Biaxial strain in the (001) plane needed to reach a target minimum direct gap for Ba2ZrSnO6 (Fm-3m)

At which biaxial strain in the (001) plane does the minimum direct gap of Ba2ZrSnO6 (Fm-3m) reach 3.917 eV, within 0.020 eV? Calculations with PBE in GPAW 26.7.0 answer this. At settings other than -1, 0, +1 and +2 %, no runs can be done.

The search begins at 0 %, with a result of 3.772 eV. One point cannot show which way raises the value, so a second run is made at −1 %: 3.919 eV. This falls within the tolerance, so the search for 3.917 eV ends with two runs.